I wanted to find which of 8 crystals of space group I4_1/amd has a Fermi velocity of 3.1 ×10⁵ m/s, within 0.4 ×10⁵ m/s, calculating the Fermi velocity for one candidate at a time with PBEsol in Quantum ESPRESSO.

Earlier calculations provide the volume per atom for all candidates. I list them here.

| candidate | volume per atom (Å³) |
|---|---|
| CuPt | 13.34 |
| Sn | 26.79 |
| Si | 15.00 |
| PtRh | 14.25 |
| AgPt | 15.71 |
| Bi | 32.44 |
| AlPt | 14.35 |
| Ge | 18.38 |

Earlier results for crystals of space group I4_1/amd show that those with a larger volume per atom mostly have a higher Fermi velocity. I use this to guide the choice.

I started with Sn and obtained 12.8 ×10⁵ m/s. The result is above the target. Next came CuPt, with a smaller volume per atom of 13.34 Å³, which gave 2.9 ×10⁵ m/s. That matches the target of 3.1 ×10⁵ m/s within the tolerance, so this is the crystal I was after.